Calculations with LDA in VASP, done one candidate at a time, were used to find which of 15 crystals of four elements has a volume per atom of 10.28 Å³, within 0.80 Å³. Mean atomic mass is available for all candidates beforehand:

```
candidate            mean atomic mass (u)
ZnCr4CuSe8 (F-43m)                     69
LuTaSi2O8 (I-4m2)                      45
CaSn2PbO6 (P4/mmm)                     58
Li2HfMoO6 (R-3)                        38
LiLa4AgO8 (Cmmm)                       57
Sc2TaNbO8 (P-1)                        41
Li3PSe2S2 (Fmm2)                       34
Cs2CoAsI (Ima2)                       105
TaAlMoC (P6_3mc)                       79
Zn3Pb2Te4Se (Imm2)                    120
BaSrTe2O6 (Pm)                         58
AlGa3PN3 (P3m1)                        39
BaCa2Sn3O9 (P4/mmm)                    48
In2Ag2Se3S (C2)                        89
La2AlGaS6 (C2/m)                       57
```

In crystals of four elements, the mean atomic mass and volume per atom have mostly moved together in earlier results: a higher mean atomic mass, a larger volume per atom. That is used to pick the next candidate.

First candidate: LiLa4AgO8, with a volume per atom of 13.04 Å³. Above target, so the next candidate has a lower mean atomic mass: BaCa2Sn3O9 at 48 u. It gives 13.11 Å³. BaCa2Sn3O9 breaks the expected trend, which shows that mean atomic mass does not account for everything. Since the value is too high, a lower mean atomic mass is needed. Li2HfMoO6, with 38 u, gives 10.32 Å³. That is close enough to 10.28 Å³ to be within the tolerance, so this crystal is the one sought.